## Finding the right share of Al replaced by In for a chosen lattice parameter c in GaAlN2 (P3m1)

The aim is to find the share of Al replaced by In that gives GaAlN2 (P3m1) a lattice parameter c of 5.22 Å, within 0.02 Å. This is worked out with a series of calculations using PBE+D3(BJ) in VASP 6.6.1. Results can be obtained for 0, 33.3, 66.7 and 100 % and nothing in between.

To begin with, a run at 0 % gives 5.11 Å.

The opening run sat at one end of the range of settings, and its value was too low. With only one direction left to explore, we move to 66.7 %, which produces 5.35 Å.

On a straight line through the last two points, the target sits at about 31 %. The closest setting available is 33.3 %, with a result of 5.21 Å.

With this result inside the tolerance, the search is complete after three runs.